We want the strain along [0001] under uniaxial stress at which W2MoSe2S4 (P3m1) has an effective hole mass of 0.911 mₑ, to within 0.020 mₑ, and we find it with GFN1-xTB calculations in tblite. Results can be obtained for -2, -1, 0, +1 and +2 % and nothing in between.

The search opens at +1 %, with a result of 0.835 mₑ.
That is too low, and a single run does not show which way to go, so the next run is at 0 %. It gives 0.734 mₑ.
Drawing a straight line through the last two results puts the target near +1.8 %. We take +2 %, the closest setting on offer, and get 0.905 mₑ.
That is close enough, and the search ends.

Here is the full list of runs, set out in the order in which they were made.

| strain (%) | hole mass (mₑ) |
|---|---|
| 1 | 0.835 |
| 0 | 0.734 |
| 2 | 0.905 |